The goal here is to find the number of layers at which CdI2 (P-3m1) has an electron affinity of 3.87 eV, within 0.01 eV. We answer this with r2SCAN+rVV10, using VASP 6.6.1. For the structure relaxation, PBE+D3(BJ) was used, which is not the method behind the values shown here. Calculations are available at 1, 2, 3 and 4 layers and at no other settings.

A first calculation at 1 layer yields 3.75 eV. The first run used a setting at one end of the range, and its value came out too low. Only settings on one side remain, so the next run uses 2 layers. It gives 3.87 eV. That is close enough to 3.87 eV, and no further runs are needed.